To find the strain along [11-20] under uniaxial stress that gives LiTaO3 (R3c) a uniaxial stress of 2.28 GPa (within 0.40 GPa), I ran UPET 0.3.1 with PET-MAD-S 1.6 at several settings. The calculations can only be done at -2, -1, +1 and +2 %, so those are the values to pick from.

At +2 %, the result was 3.95 GPa. The value is too high. From physics, more stretching needs more tensile stress. So the next run uses −1 %. The result is −2.06 GPa.

A straight line through the last two runs reaches the target at about +1.2 %. The nearest available setting is +1 %. It gave 2.01 GPa. This lies within the tolerance of the target. The search took three runs.